The aim is to find the share of Hf replaced by Zr that brings the work function of HfTeSe (single layer) to 4.92 eV, within 0.01 eV. We answer this with PBE in GPAW 26.7.0. The available settings are limited to 0, 25, 50, 75 and 100 %.

A first run at 75 % gives a value of 4.86 eV.

The value falls short of the target. To find the direction, we run a second calculation at 50 %, which gives 4.83 eV.

The change goes the wrong way, so the next run uses 100 %, on the other side, and gives 4.91 eV.

The search therefore ends after three runs, since the result falls within the tolerance.